The band gap of crystals of space group R3: a screening

Calculations with LDA in GPAW, one candidate at a time, should find which of 14 crystals of space group R3 has a band gap of 5.1 eV within 0.2 eV. We use crystal structures that r2SCAN relaxed beforehand. Each candidate comes with a known mean atomic mass, as listed below:

```
candidate,mean atomic mass (u)
PtBiSb,175.3
Al3InO6,29.2
InCuGe2O6,42.0
Al2Hg3S6,77.1
In7As6P,91.7
Co3PdSi3Ge,55.0
ScAlGa2O6,30.7
NaLiTa2O6,48.8
YAl3O6,26.6
Mg2CdO3,34.8
CsCdAs3O6,51.5
Mg2GeSnO6,33.6
GaIn3O6,51.0
LuAlGa2O6,43.7
```

To choose among the candidates, the search uses what earlier results show for crystals of space group R3, namely that a higher mean atomic mass mostly comes with a smaller band gap.

A first calculation for LuAlGa2O6 yields 3.1 eV.

The result lies below the target. We therefore turn to YAl3O6, whose mean atomic mass of 26.6 u is lower, and obtain 5.0 eV.

That matches the target of 5.1 eV, and the search stops after two runs.